Which of the 13 cadmium-doped crystals reaches a substitution energy of 3.554 eV, within 0.070 eV, follows from calculations with PET-MAD-S 1.6 in UPET, run for one candidate at a time. For each candidate, the distance to the site's neighbours is already known from earlier calculations:

| candidate | crystal structure | defect | mean distance to neighbours (Å) |
|---|---|---|---|
| Ga3AsP2 | Cmc2_1 | Cd-doped, cell of 24 atoms | 2.508 |
| Mg4Ag3Au | Im-3m | Cd-doped, cell of 32 atoms | 2.894 |
| GaCuSiSe4 | I-4 | Cd-doped, cell of 35 atoms | 2.620 |
| MgZnO2 | P3m1 | Cd-doped, cell of 32 atoms | 2.154 |
| Ga4SbAs2N | Pmm2 | Cd-doped, cell of 32 atoms | 2.446 |
| LaAl2Ge2 | P-3m1 | Cd-doped, cell of 30 atoms | 2.693 |
| Al2InP3 | P3m1 | Cd-doped, −2.4% biaxial strain in the (0001) plane, cell of 24 atoms | 2.484 |
| GaAlSb2 | R3m | Cd-doped, cell of 28 atoms | 2.775 |
| TiAg | P4/nmm | Cd-doped, cell of 32 atoms | 2.939 |
| Mg3Ag13 | P4mm | Cd-doped, cell of 32 atoms | 2.950 |
| Ag6Au7 | R-3m | Cd-doped, cell of 52 atoms | 3.243 |
| TiAl6Pt2 | I4/mmm | Cd-doped, cell of 36 atoms | 2.665 |
| Cu3Ag3Sn2 | Pmm2 | Cd-doped, −0.75% biaxial strain in the (100) plane, cell of 32 atoms | 2.874 |

Earlier results for cadmium-doped crystals show that those with a larger distance to the site's neighbours mostly have a lower substitution energy. This guides the choice of candidates.

The search starts with Cd-doped Cu3Ag3Sn2, whose substitution energy comes out at 0.245 eV.

Since the value lies below the target, the search picks Cd-doped MgZnO2, whose distance to the site's neighbours of 2.154 Å is smaller. It gives 3.582 eV.

This crystal is the one the search looks for, so the search stops here.